We seek the biaxial strain in the (0001) plane at which Si3Ge (P3m1) has a volume per atom of 19.743 Å³, within 0.040 Å³. The calculations use Tersoff in LAMMPS. The available settings are -3, -2, -1 and 0 %. No others can be used.

A run at 0 % comes first. It returns 20.641 Å³. The value so far is too high. We know that stretching a crystal usually gives it more volume. The next setting is therefore −1 %. It gives 20.334 Å³.

Draw a straight line through the last two points. It meets the target near −2.9 %. At −3 %, the closest setting, we get 19.742 Å³. That lies within the tolerance. The search took three runs.